You vary the biaxial strain in the (11-20) plane for GaAlN2 (P3m1) until its band gap comes to 2.75 eV within 0.01 eV. The calculations run in SIESTA with PBEsol. Before these calculations, another method, PBE, relaxed the structures. You can run the calculation only at -2.4, -1.6, -0.8 and 0 %.

A first calculation at 0 % gives 2.63 eV. The first value is too low, and the setting behind it already lies at the edge of the range. The remaining candidates all lie on one side, and -0.8 % comes next. It yields 2.69 eV.

From a linear estimate, the target lies at about -1.60 %. You run the nearest setting, -1.6 %, which gives 2.75 eV. This lies within the tolerance, so the search stops.